# A wanted band gap for AlIn2SbP2 (Imm2): finding the right biaxial strain in the (100) plane

At which biaxial strain in the (100) plane does the band gap of AlIn2SbP2 (Imm2) come to 0.462 eV, within 0.020 eV? This is found out here by a series of calculations with r2SCAN+SOC, carried out in the unnamed plane-wave code. Before these calculations, the crystal structures had been relaxed with PBEsol. For this question, the settings at which runs can be carried out are -0.75, 0, +0.75 and +1.5 %, and no others.

At -0.75 %, the first run gives 0.793 eV. A value that is too high was found at the first setting, which lies at the edge of the available range. All remaining candidates are on one side of it. 0 % is therefore chosen, and the result is 0.698 eV.

If a straight line is drawn through the last two results, the target is reached at about +1.86 %. The run is made at the nearest available setting, +1.5 %, and gives 0.455 eV. The target is therefore met within the tolerance, and the search ends here after three runs.